**The minimum direct gap across crystals that contain zinc and the search for a desired value**

To identify, among 12 crystals that contain zinc, a crystal with a minimum direct gap of 6.345 eV to within 0.200 eV, GLLB-SC calculations in GPAW are carried out for one candidate after another. Before these calculations, the structures were relaxed using PBE.

The following table lists the known mean atomic mass of all candidates.

```json
[
  {"candidate": "Zn3Te2Se", "structure": "Cmc2_1", "mean atomic mass (u)": 88},
  {"candidate": "Zn3P2O8", "structure": "C2/c", "mean atomic mass (u)": 30},
  {"candidate": "MgZn2SnO4", "structure": "P-42m", "mean atomic mass (u)": 42},
  {"candidate": "ZnGaS2Cl", "structure": "P2/m", "mean atomic mass (u)": 47},
  {"candidate": "ZnHg2Te3", "structure": "C2", "mean atomic mass (u)": 142},
  {"candidate": "MgZn2Hg3S6", "structure": "P3m1", "mean atomic mass (u)": 79},
  {"candidate": "Mg2Zn2Te3Se", "structure": "Pmm2", "mean atomic mass (u)": 80},
  {"candidate": "TiZnTl2S4", "structure": "C2/m", "mean atomic mass (u)": 81},
  {"candidate": "ZnCdPb6Se8", "structure": "P2/m", "mean atomic mass (u)": 128},
  {"candidate": "ZnCdSe2", "structure": "R3m", "mean atomic mass (u)": 84},
  {"candidate": "Zn3CdO4", "structure": "Amm2", "mean atomic mass (u)": 47},
  {"candidate": "ZnSiO3", "structure": "R-3", "mean atomic mass (u)": 28}
]
```

Which candidate to try is decided with reference to crystals that contain zinc, for which earlier work shows that a higher mean atomic mass is mostly accompanied by a smaller minimum direct gap. The calculation for Zn3Te2Se, the first candidate, yields 1.648 eV. To raise the result, a candidate with a lower mean atomic mass is needed, and ZnSiO3 (28 u) is calculated next, giving 6.191 eV. This is the crystal that was sought, and the search ends after two runs.